**Finding the strain along [010] under uniaxial stress that gives HfTi3Si4 (Pm) a chosen mean nearest-neighbour distance**

At which strain along [010] under uniaxial stress does the mean nearest-neighbour distance of HfTi3Si4 (Pm) come to 2.528 Å, within 0.001 Å? This is answered with PBE in VASP. Runs are available only at 0, +1, +2 and +3 %.

Starting at 0 %, the value is 2.513 Å.

So far the value is too low. It is known that stretching a crystal usually moves its atoms apart. The search therefore moves to +1 %, which gives 2.521 Å.

A straight line through the last two runs reaches the target at about +1.9 %. The nearest setting available is +2 %. It gives 2.528 Å.

This meets the target of 2.528 Å within the tolerance. The search is complete.